### Crystals of space group P2/m that contain oxygen with a desired bulk modulus

This search identifies, among 12 crystals of space group P2/m that contain oxygen, a crystal whose bulk modulus equals 252.73 GPa within 5.00 GPa, calculating one candidate at a time (rigid-ion Morse, LAMMPS 22 Jul 2025).

The mean nearest-neighbour distance of each candidate is known from earlier calculations, as listed below.

```
candidate,mean nearest-neighbour distance (Å)
SiSn3O8,1.9401
Zr2GeSnO8,1.9878
Si3GeO8,1.8255
Mg4SiSnO8,1.9322
SiGe3O8,1.8598
SiGeSn2O8,1.8766
SiGe2SnO8,1.8573
GeSn3O8,1.9797
Li2CoGeO4,1.9639
Zr3GeO8,2.0078
TiSi3O8,1.8176
Si2GeSnO8,1.8266
```

For crystals of space group P2/m that contain oxygen, earlier results link a larger mean nearest-neighbour distance mostly to a lower bulk modulus. This guides the selection.

1. The calculation begins with TiSi3O8 and yields 286.63 GPa.
2. To lower the result, the next candidate has a larger mean nearest-neighbour distance: SiGe3O8 at 1.8598 Å, yielding 288.50 GPa.
3. The step to SiGe3O8 went the wrong way, showing that the mean nearest-neighbour distance is not all that counts. We continue. Since the value lies above the target, we turn to Mg4SiSnO8, whose mean nearest-neighbour distance is larger at 1.9322 Å. It gives 156.96 GPa.
4. Joining the last two results by a straight line gives a mean nearest-neighbour distance of about 1.8795 Å for the target. SiGeSn2O8, with 1.8766 Å, is nearest and gives 253.13 GPa.

This crystal meets the target of 252.73 GPa, ending the search after four runs.